We look among 12 crystals of space group Pm for one with a longitudinal speed of sound of 10.39 km/s, within 0.20 km/s. The candidates are calculated one after the other with PBE, using VASP 6.6.1. For each candidate, the volume per atom is already known from previous calculations. These values are collected below.

| candidate | volume per atom (Å³) |
|---|---|
| Cs3KAg2Sb2 | 41.88 |
| Mg2ZnCdO4 | 13.36 |
| Cs3KAg2As2 | 36.86 |
| Cd4TeSeS2 | 29.41 |
| Ga4TeSeS2 | 27.12 |
| Cs3KAg2Bi2 | 43.96 |
| Si7SnC8 | 11.16 |
| In4Sb2AsP | 32.16 |
| Al2Ga2Sb3As | 28.38 |
| AlGaIn2N4 | 13.57 |
| Al2AsP | 22.14 |
| Al2GaInN4 | 12.15 |

Since earlier results for crystals of space group Pm show the longitudinal speed of sound mostly to be lower when the volume per atom is larger, the candidates are chosen with this in mind.

1. First, Cs3KAg2Sb2 is calculated, giving 2.18 km/s.
2. That is too low, so the next candidate is a crystal with a smaller volume per atom: Si7SnC8, whose volume per atom is 11.16 Å³. It gives 10.42 km/s.

This is the crystal that was sought, so the search stops after two runs.